To answer at which strain along [010] under uniaxial stress the uniaxial stress of ZrS3 (P2_1/m) reaches 1.94 GPa within 0.40 GPa, runs with r2SCAN+D3(BJ) in the unnamed code are carried out. Only the settings -3, -1.5, +1.5 and +3 % were available for the runs.

The first run, at −1.5 %, gives −2.31 GPa. It is known that more stretching needs more tensile stress. With the present value too low, the next run therefore uses +1.5 %, which yields 2.14 GPa. The tolerance is satisfied at this point, which concludes the search. Between the runs, interpolation places exactly 1.94 GPa at about +1.37 %.